Value of the biaxial strain in the (001) plane for a chosen volume per atom in Sr2HfTiO6 (Amm2)

At which biaxial strain in the (001) plane does the volume per atom of Sr2HfTiO6 (Amm2) reach 13.32 Å³, within 0.02 Å³? r2SCAN calculations in VASP 6.6.1 answer this. Calculations are available only at the following settings: -0.75, 0, +0.75 and +1.5 %.

At 0 %, the first run yields 13.05 Å³.

The result is too low, and because stretching a crystal usually gives it more volume, the next setting is +0.75 %. It yields 13.18 Å³.

A straight line through the last two runs reaches the target at about +1.56 %. The nearest available setting, +1.5 %, gives 13.31 Å³.

The result meets the target of 13.32 Å³ within the tolerance, so no further run is needed. The search took three runs.